## Controlling the volume per atom of MgZnO2 (Cm) with the pressure

For MgZnO2 (Cm), we look for the pressure that brings the volume per atom to 11.98 Å³, allowing a tolerance of 0.05 Å³. Each run is a MACE-MPA-0 calculation in MACE. Keep in mind that runs are possible at 0, 3, 6 and 12 GPa and at no other settings.

Our starting point is 0 GPa. There the result is 12.25 Å³. The result is too high. Physics helps with the next choice here: pressure lowers the volume per atom. Following this, we move to 3 GPa, which gives 11.97 Å³. Since this falls within the tolerance, the search ends after two runs. Between the runs, a value of exactly 11.98 Å³ would be expected at roughly 2.89 GPa.